To find the share of Mg replaced by Ti that brings the elastic constant C13 of MgB2 (P6/mmm) to 32.2 GPa (within 4.0 GPa), I ran a series of PBEsol calculations in VASP 6.6.1. My runs are limited to 0, 25, 75 and 100 %, with nothing in between.

First I tried 75 %. That gives 80.3 GPa.

This is above the target, but one run isn't enough to know where to go, so the second run was at 25 %, giving 62.8 GPa.

That moves toward the target but falls short, so I pushed on to 0 %. The result is 33.6 GPa.

That meets the target within the tolerance, after three runs.